At which thickness of a film with (11-20) faces does the band gap of MgZn2O3 (P3m1) come to 1.72 eV, within 0.01 eV? Runs with LDA in VASP were made to find out. Runs were possible only at the following settings: 4.8, 6.4, 8 and 9.6 Å.

The first run, at 6.4 Å, gave 1.84 eV.

Too high so far. One run alone could not show the direction, and a second was made at 8 Å, with 1.72 eV.

This was close enough to 1.72 eV, and the search was closed after two runs.